One at a time, 9 crystals of space group P3m1 that contain phosphorus are calculated with vdW-DF-C09 in SIESTA until one has a formation energy of −0.1595 eV/atom, within 0.0200 eV/atom. The candidates, with their known mean atomic mass:

```
candidate   mean atomic mass (u)
Al3Sb2P                     59.2
In6AsP5                     76.6
Al6AsP5                     32.6
Al3As2P                     43.6
Ga2In4Sb5P                 103.2
Al2BP2N                     23.5
Al2InP2N                    40.8
Ga6AsP5                     54.0
TaNbP2                      84.0
```

Earlier results for crystals of space group P3m1 that contain phosphorus show that those with a higher mean atomic mass mostly have a higher formation energy. This guides the choice here, though the rule is drawn from crystals of space group P3m1 that contain phosphorus only.

The first candidate is Al2InP2N, with a formation energy of −0.3575 eV/atom.

Below the target, so the search moves to a higher mean atomic mass. Al3Sb2P, with 59.2 u, gives −0.2242 eV/atom.

A straight line through the last two results puts the target at a mean atomic mass of about 68.1 u. Of those left, In6AsP5 comes nearest (76.6 u) and gives −0.1626 eV/atom.

That result meets the target of −0.1595 eV/atom, and the search stops after three runs.